Which of these 8 crystals that contain hafnium has a band gap of 4.8 eV, within 0.2 eV? The band gap is calculated with rSCAN in VASP, one candidate at a time. All calculations start from structures that had already been relaxed with PBE. The table below gives the known mean atomic mass for each candidate.

| candidate | mean atomic mass (u) |
|---|---|
| HfTa3O8 (P4/mmm) | 70.78 |
| BaSrHf2O6 (P4/mmm) | 67.79 |
| Hf2CN (R-3m) | 95.75 |
| ZrHf3O8 (P-4m2) | 62.89 |
| HfO2 (Pca2_1) | 70.16 |
| HfTi2VO8 (P2) | 37.76 |
| HfPtSi (Pnma) | 133.89 |
| SrHf2PbO6 (Pmm2) | 74.78 |

Earlier results for crystals that contain hafnium show that those with a higher mean atomic mass mostly have a smaller band gap, which helps guide the choice.

The first crystal calculated is BaSrHf2O6. Its band gap is 4.2 eV.

Too low. Moving to a lower mean atomic mass, the next choice is ZrHf3O8 (62.89 u), which yields 4.6 eV.

That matches 4.8 eV within the tolerance, so this crystal is the one sought, found after two runs.